We searched for the biaxial strain in the (0001) plane at which the density of AlGa2N3 (P3m1) equals 5.14 g/cm³ to within 0.02 g/cm³. All runs used PET-OMat-S as implemented in UPET. No setting other than -2, -1, 0, +1 and +2 % is accessible to the calculations.

The initial run at 0 % resulted in 5.07 g/cm³.

So far the result is too low. It is known that stretching a crystal usually lowers its density. The search therefore moves to −1 %. There the value is 5.15 g/cm³.

This meets the tolerance. In total, the search required two runs.

An interpolation between the runs places the exact value of 5.14 g/cm³ at about −0.87 %.